**Thickness of a film with (110) faces as a control parameter for the electron affinity of GaAs (zinc blende)**

Calculations with r2SCAN in GPAW are used to locate the thickness of a film with (110) faces at which GaAs (zinc blende) has an electron affinity of 3.874 eV, within 0.020 eV. All calculations start from structures relaxed beforehand with PBE. Calculations are available only at 4.1, 8.2, 12.2 and 16.3 Å.

The search starts at 12.2 Å, where the result is 3.937 eV. This is too high, and a single run does not show which direction lowers it, so a second run is made at 8.2 Å. It gives 3.883 eV. With this result inside the tolerance, the search is complete.